Finding a target maximum zone-centre phonon frequency without LO shift among crystals of space group Imm2

Among 9 crystals of space group Imm2, which one has a maximum zone-centre phonon frequency without LO shift of 359 cm⁻¹, within 9 cm⁻¹? I find out with PET-MAD-S 1.6 calculations in UPET, one crystal at a time.

Earlier calculations give the volume per atom for each candidate, as listed here.

| candidate | volume per atom (Å³) |
|---|---|
| TiRuMo2N2 | 11.740 |
| Al3Ga2As2P3 | 21.358 |
| TaNbC2 | 11.640 |
| GeSn3C2 | 21.523 |
| GeSnPb2C2 | 21.683 |
| GaIn2Bi3 | 36.200 |
| Si3Ge2Sn | 23.258 |
| BeCd2SeS2 | 22.133 |
| Ga2In3P5 | 23.401 |

I choose the candidates using a trend from earlier results: among crystals of space group Imm2, the maximum zone-centre phonon frequency without LO shift is mostly lower where the volume per atom is larger. I begin the search with TaNbC2 and obtain 585 cm⁻¹. This is too high, so I take a crystal with a larger volume per atom next: Si3Ge2Sn, whose volume per atom is 23.258 Å³. It gives 462 cm⁻¹. Too high. The next candidate should have a larger volume per atom, so I pick Ga2In3P5 (23.401 Å³), which gives 363 cm⁻¹. It matches the target of 359 cm⁻¹ within the tolerance, so this is the crystal I was looking for.